Adjusting thickness of a film with (100) faces to set the electron affinity of HfO2 (P4_2/nmc)

Target: an electron affinity of 1.783 eV (tolerance 0.010 eV) for HfO2 (P4_2/nmc), adjusted through the thickness of a film with (100) faces. Method: r2SCAN, GPAW. Within this data set, the setting takes the values 3.6, 5.3, 7.1 and 8.9 Å only.

A first run was made at 8.9 Å. It gives 1.562 eV.

An end setting was used first and its value is too low. Only one side is left to search, and 7.1 Å comes next, with 1.787 eV.

This meets the target within the tolerance, so the search terminates.